### Finding a chosen band gap in one of the crystals that contain zirconium

Search over 10 crystals that contain zirconium. Target band gap: 3.721 eV within 0.100 eV. Each candidate is a separate PBE calculation in GPAW.

Known mean atomic mass of each candidate:

| candidate | structure | mean atomic mass (u) |
|---|---|---|
| KScZr2O6 | Pmm2 | 36.2 |
| ZrHf2SnO8 | P-42m | 57.9 |
| Sr2ZrRuO6 | I4/m | 46.4 |
| Zr2GeSnO8 | I-42m | 41.8 |
| ZrRu2W | P4/mmm | 119.3 |
| ZrNbRu2 | P4/mmm | 96.6 |
| Zr2HfTiO8 | C222 | 44.7 |
| ZrPtRuSi2 | I-4m2 | 88.7 |
| Zr2AlAsTe2 | P-4m2 | 89.9 |
| SrZrTiPbO6 | F-43m | 53.0 |

Among crystals that contain zirconium, a higher mean atomic mass mostly goes with a smaller band gap. This is known from earlier results. The search uses it to pick candidates. Starting candidate: ZrPtRuSi2, with 0.000 eV. That is too low. Next comes a crystal with a lower mean atomic mass: KScZr2O6, at 36.2 u. It gives 3.669 eV. This is the crystal that was looked for. The search ends here.